The question here is which biaxial strain in the (001) plane sets the density of AlGa3InSb5 (Imm2) to 5.14 g/cm³, within 0.01 g/cm³, and we answer it with MACE-MPA-0 calculations in MACE. Calculations are possible at -2.4, -1.2, 0, +1.2 and +2.4 % and at no intermediate or further settings.

At -2.4 %, the first run yields 5.26 g/cm³.
So far the result is too high, and stretching a crystal usually lowers its density. The search therefore continues with 0 % and obtains 5.14 g/cm³.
This is close enough to the target of 5.14 g/cm³, which ends the search after two runs.